At what pressure does LiAl2Ni (Heusler) attain a maximum zone-centre phonon frequency without LO shift of 514.2 cm⁻¹, to within 2.0 cm⁻¹? Calculations with PBE in VASP are used to answer this. Within this study, a crystal can be evaluated at 0, 2, 4 and 8 GPa only.

Starting at 4 GPa, one obtains 494.4 cm⁻¹.

The result lies below the target. To establish which way to proceed, the calculation is repeated at 8 GPa, with the result 512.8 cm⁻¹. This value satisfies the tolerance, and the search therefore ends.